Exercise: at which strain along the line at right angles to a shortest lattice vector under uniaxial stress does the electron affinity of CrClO (single layer) reach 4.78 eV, within 0.01 eV? We answer this with calculations using PBEsol in CP2K 2026.2. Calculations are available only at -1, -0.5, 0, +0.5 and +1 %.

The first setting is −0.5 %. The value there is 4.80 eV. This is too high. One run does not show which way to go. So a second run is made at +0.5 %. It gives 4.85 eV. Draw a straight line through the last two results. It meets the target near −0.90 %. We run at −1 %, the closest setting. The result is 4.77 eV. This meets the target of 4.78 eV within the tolerance. The search took three runs.